Selecting among crystals that contain antimony by formation energy

The question is which of 13 crystals that contain antimony has a formation energy of -0.28 eV/atom, within 0.02 eV/atom. The formation energy is calculated with N12 in VASP, for one candidate at a time. Earlier calculations give the volume per atom for every candidate. They are listed below.

```
candidate,volume per atom (Å³)
NiCuPdSb (Pmmm),14.174
MgGeSb2 (I-42d),30.907
NaCu2SbS4 (I-42m),21.251
AlGaInSb3 (P3m1),30.634
In6Bi2Sb3P (Cm),34.288
InSb (Pmna),26.896
Cu2HgSbS4 (I-42m),21.570
SnSb (Pmna),27.079
Cu2AgSbS4 (I-42m),20.406
ZnSnSbP (Cc),26.238
LiCu2SbS4 (I-42m),19.696
ZnSnSb2 (I-42d),31.318
Al3SbAs2 (Imm2),24.241
```

The choice is guided by earlier results. For crystals that contain antimony, those with a larger volume per atom mostly show a higher formation energy.

1. The search starts with InSb. It gives 0.09 eV/atom.
2. Since this is too high, NiCuPdSb is chosen next. Its volume per atom, 14.174 Å³, is smaller. It gives -0.29 eV/atom.

This crystal is the one sought. The search took two runs.